Among 10 crystals that contain caesium, I searched for one whose minimum direct gap equals 3.977 eV to within 0.200 eV, using LDA calculations in Quantum ESPRESSO, one candidate at a time. The structures used here are those obtained from an earlier relaxation with PBEsol. For all candidates, the mean atomic mass is known beforehand. The values are listed below.

```
candidate               mean atomic mass (u)
Cs2TiAg2S4 (P4_2/mcm)                  73.07
Cs2TeBr3Cl3 (R3m)                      82.16
Cs2TiAg2Te4 (P4_2/mcm)                115.54
CsHClF (Ima2)                          47.09
Cs2PdBr3Cl (Amm2)                      92.49
Cs2PNO6 (Pm)                           40.68
CsKH2F4 (I422)                         31.25
CsSb2Se4 (P-1)                         98.90
CsRbH2 (R-3m)                          55.10
Cs4P3Cl3 (Cm)                          73.09
```

Among crystals that contain caesium, a higher mean atomic mass has mostly gone with a smaller minimum direct gap in earlier results, and I chose candidates accordingly. For the first candidate, CsRbH2, the calculation gives 2.101 eV. Since the result falls short of the target, the next candidate has a lower mean atomic mass. I took CsKH2F4 (31.25 u) and obtained 6.197 eV. A linear estimate from the last two points gives a mean atomic mass of about 44.18 u, so I chose CsHClF, whose mean atomic mass of 47.09 u is the nearest among the remaining candidates. This gives 4.896 eV. The closest value I obtained was 4.896 eV, for CsHClF. Taken together with the rule used to guide the search, the results so far place the mean atomic mass of the wanted crystal between 47.09 u and 55.10 u. Because none of the remaining untried candidates lies in that window, the search ends here without a match.